Which biaxial strain in the (0001) plane brings WMoSe3S (P3m1) to the wanted band gap?

We calculate the band gap of WMoSe3S (P3m1) with GFN1-xTB in tblite 0.8.0 at several values of the biaxial strain in the (0001) plane, and stop when it reaches 0.51 eV within 0.02 eV. At present the workflow accepts just the settings -3, -1.5, 0, +1.5 and +3 %.

The first result is 0.70 eV, at 0 %.

Too high so far. To learn which way to go, we add a run at -1.5 %, which gives 0.72 eV.

The last step goes the wrong way, so we turn to +1.5 %, on the other side. It gives 0.52 eV.

The value is close enough to 0.51 eV, so no further runs follow.